Finding a target volume per atom among crystals that contain magnesium

Among 13 crystals that contain magnesium, we look for a volume per atom of 21.556 Å³, within 0.600 Å³. Calculations with PBEsol in CP2K test the candidates one after another.

Known beforehand is the mean atomic mass of each candidate:

| candidate | structure | mean atomic mass (u) |
|---|---|---|
| Y3MgO | Pm-3m | 61.40 |
| Mg3ZnSe4 | P-43m | 56.77 |
| YMg | CsCl type | 56.61 |
| MgTi4O8 | R-3m | 26.44 |
| MgSiN2 | I-42d | 20.10 |
| SrMgNb2O6 | P4/mmm | 39.37 |
| MgSnO3 | cubic perovskite | 38.20 |
| MgAs2O6 | C2/m | 30.02 |
| MgSiN2 | Pna2_1 | 20.10 |
| MgZnO2 | R-3m | 30.42 |
| MgTiN2 | R-3m | 25.05 |
| MgZn2CdS4 | P3m1 | 49.46 |
| LiMgAuPd | F-43m | 83.66 |

Earlier results for crystals that contain magnesium show a trend. Those with a higher mean atomic mass mostly have a larger volume per atom. This guides the choice.

The search begins with MgSnO3. It gives 13.145 Å³.

That is too low. So a crystal with a higher mean atomic mass comes next: Y3MgO, whose mean atomic mass is 61.40 u. It gives 22.033 Å³.

It meets the tolerance. This crystal is the answer, found after two runs.